Question: at which pressure does the mean nearest-neighbour distance of SiC (zinc blende) come to 1.84 Å, within 0.01 Å? I answer it with SCAN calculations in VASP 6.6.1. The available settings are 0, 5, 10 and 20 GPa, and nothing in between.

I start at 10 GPa. It gives 1.86 Å.
Current result: too high. Because pressure usually brings the atoms closer together, the next setting is 20 GPa. It gives 1.84 Å.
This result is within the tolerance, so no further runs are needed.